Calculations with PET-OMAD-S, performed with UPET, are used to establish at which biaxial strain in the (100) plane the mean nearest-neighbour distance of AlGaInAs3 (Imm2) comes to 2.5170 Å within 0.0020 Å. The settings open to calculation are restricted to -1.5, 0, +1.5 and +3 %.

At -1.5 %, the first run yields 2.4735 Å.

Because the current result is too low and stretching a crystal usually moves its atoms apart, the search proceeds to +1.5 %. The value found there is 2.5051 Å.

From a straight line through the two most recent results, the target is expected at about +2.6 %. At +3 %, the closest setting available, 2.5174 Å is obtained.

Since this falls within the tolerance, the search is complete, three runs having been made.

The following table records all of the runs described above, in chronological order.

```
strain (%)  mean nearest-neighbour distance (Å)
-1.5                                     2.4735
1.5                                      2.5051
3                                        2.5174
```